I want to find the pressure at which Ba3ZrTi2O9 (P4mm) has a lattice parameter a of 4.044 Å, within 0.006 Å. For this, I run PET-OMat-S calculations in UPET 0.3.1. The set of settings I can compute is fixed to 0, 5, 10, 15 and 20 GPa, and no other setting can be checked.

My first calculation is at 0 GPa, with a result of 4.100 Å.

The result so far is too high. Since pressure usually shortens the lattice parameters, I move to 10 GPa, which gives 4.040 Å. That meets the target of 4.044 Å within the tolerance, and the search ends after two runs.